### Dependence of the volume per atom of Al2In2SbAs2P (Pm) on the biaxial strain in the (100) plane

At what biaxial strain in the (100) plane does the volume per atom of Al2In2SbAs2P (Pm) come to 27.476 Å³, within 0.050 Å³? To find out, calculations were run with PBE in VASP. Calculations are available only at the settings -2, -1, 0, +1 and +2 %.

The search begins at 0 %, where the result is 27.185 Å³. The value so far is too low. Since stretching a crystal usually gives it more volume, the next run used +2 %, which gave 27.710 Å³. A straight line through the last two runs reaches the target at about +1.1 %. The nearest available setting is +1 %, which gives 27.452 Å³. That result is within the tolerance, and the search is complete after three runs.